Out of 10 crystals of space group R3m that contain oxygen, one with a longitudinal speed of sound of 6.20 km/s is sought, within 0.08 km/s. Each candidate is calculated in turn with rigid-ion Morse in LAMMPS 22 Jul 2025. The mean atomic mass is already known for every candidate:

| candidate | mean atomic mass (u) |
|---|---|
| TiZn3NiSiO8 | 33 |
| CaZnFe4O8 | 33 |
| TiZnNi3SiO8 | 32 |
| MgCoO2 | 29 |
| Mg2Zn5O7 | 35 |
| Mg3Al2O6 | 20 |
| CaZnO2 | 34 |
| MgScZnAl3O8 | 25 |
| MgSc3ZnAlO8 | 27 |
| Mg3Zn4O7 | 32 |

Among crystals of space group R3m that contain oxygen, a higher mean atomic mass mostly goes with a lower longitudinal speed of sound, according to earlier results. The search uses this as a guide.

1. The search starts with CaZnFe4O8, which gives 7.30 km/s.
2. Since the value is too high, Mg2Zn5O7 is chosen next for its higher mean atomic mass, 35 u. It gives 6.21 km/s.

This is the crystal the search was aiming for.